# Locating the biaxial strain in the (0001) plane at which NaNO3 (R-3c) attains a given volume per atom

We sought the biaxial strain in the (0001) plane at which the volume per atom of NaNO3 (R-3c) reaches 12.40 Å³ to within 0.01 Å³, using PET-OMAD-S calculations in UPET 0.3.1. Runs are available at -0.75, 0, +0.75 and +1.5 % and at no other settings.

An initial calculation at 0 % returned 12.48 Å³.

The next setting, -0.75 %, was selected on physical grounds: the value so far was too high, and stretching a crystal usually gives it more volume. This run gave 12.40 Å³. With this value inside the tolerance, the search was concluded.